# Search over biaxial strain in the (0001) plane for a target density of states near the Fermi level of YSc (WC type)

At which biaxial strain in the (0001) plane does the density of states near the Fermi level of YSc (WC type) reach 1.979 states/eV per atom, within 0.007 states/eV per atom? Calculations with PBEsol+SOC in GPAW 26.7.0 are used to find it. Structure relaxation was done separately, with PBEsol, before these calculations. No settings other than -2.4, -1.2, 0, +1.2 and +2.4 % can be run.

At 0 %, the result is 1.958 states/eV per atom. The value is too low, and a single point gives no direction. A second run at +2.4 % gives 1.918 states/eV per atom. The last two results, joined by a straight line, reach the target at about -1.3 %. At -1.2 %, the nearest available setting, the result is 1.991 states/eV per atom. No setting meets the tolerance. -1.2 % and 0 % are neighbours and bracket the target of 1.979 states/eV per atom, but neither result is close enough. The closest is -1.2 %, with 1.991 states/eV per atom. Linear interpolation between the two reaches 1.979 states/eV per atom at about -0.8 %.